Among 11 crystals of space group R-3m that contain oxygen, I wanted to find one with an elastic constant C33 of 183 GPa, allowing 9 GPa. Rather than calculating all of them, I computed the elastic constant C33 with MACE-MPA-0 in MACE for one candidate after another.

For each candidate I already have the formation energy from previous calculations, which the following table lists.

| candidate | formation energy (eV/atom) |
|---|---|
| SrPd4O8 | -0.93 |
| Zn2GaIn3O8 | -1.71 |
| Mg2ScAl3O8 | -3.16 |
| Ca3Zn2O5 | -2.40 |
| Mg3ZnGe2O8 | -2.28 |
| LiBiO2 | -1.47 |
| LiCuO2 | -1.15 |
| Zr4HfO10 | -3.49 |
| MgZn4O5 | -1.71 |
| Sc4Cu3AgO8 | -2.47 |
| Tl2CdSe2O6 | -1.08 |

To choose among the candidates, I rely on a trend seen in earlier results for crystals of space group R-3m that contain oxygen: where the formation energy is higher, the elastic constant C33 is mostly lower.

For MgZn4O5, the first candidate, I obtain 299 GPa. Since the value exceeds the target, the next candidate should have a higher formation energy. I chose SrPd4O8 (-0.93 eV/atom) and obtained 87 GPa. A linear estimate from the last two results places the target near a formation energy of -1.28 eV/atom. The closest remaining candidate is LiCuO2 (-1.15 eV/atom), which gives 179 GPa. This is the crystal I was looking for, so the search ends here, after three runs.